At which biaxial strain in the (010) plane does the strain normal to the plane of KTiTeO (Pmm2) come to 0.905 %, within 0.200 %? This is answered with PBE in CP2K 2026.2. The available runs are limited to -2, -1, +1 and +2 %.

At +1 %, the first run gives −0.926 %. The result so far is too low. Since a crystal that is stretched in a plane usually gets thinner across it, the next setting is −1 %. It gives 0.854 %. This is within the tolerance. The search ends here.